Search over strain along [010] under uniaxial stress for a chosen minimum direct gap of Ga2O3 (C2/m)

At which strain along [010] under uniaxial stress does the minimum direct gap of Ga2O3 (C2/m) come to 2.67 eV, within 0.01 eV? This was answered with r2SCAN calculations in VASP 6.6.1. The geometries came from an earlier relaxation with PBE. Runs were possible only at -1, 0, +1 and +2 %.

The search started at 0 %, which gave 2.63 eV. One run below the target left the direction open, so the next was made at +1 %. It gave 2.58 eV. The last two results, joined by a straight line, pointed to about -0.8 %. The nearest setting was -1 %, which gave 2.67 eV. As this lay within the tolerance, the search stopped here, having used three runs.